Which shear strain between [1-100] and [11-20] gives LaAlO3 (R-3c) a band gap of 5.21 eV, to within 0.02 eV? HSE06 runs in VASP settle this. The accessible settings are limited to 0, +1.2, +2.4 and +3.6 %.

First run: 0 %, giving 5.50 eV. With the first run at the edge of the range already too high, the remaining candidates all lie on one side. The next is +2.4 %, with 5.17 eV. With the target between the results at 0 % and +2.4 %, the next setting is +1.2 %, giving 5.22 eV. This lies within the tolerance of the target, so no further run is needed. Total: three runs.